Volume per atom of CoNi3Si4 (Pm) as a function of biaxial strain in the (100) plane

We search for the biaxial strain in the (100) plane that brings the volume per atom of CoNi3Si4 (Pm) to 12.22 Å³ within 0.02 Å³, using PET-MAD-S 1.6 in UPET. The setup permits calculations at 0, +1, +2 and +3 % and at no other settings.

Starting at 0 %, the result is 11.80 Å³. The current result is too low, and stretching a crystal usually gives it more volume. The search therefore tries +2 % next and obtains 12.07 Å³. A straight line through the last two runs reaches the target at about +3.1 %. The nearest available setting is +3 %, which gives 12.21 Å³. This lies within the tolerance around the target of 12.22 Å³, so the search stops after three runs.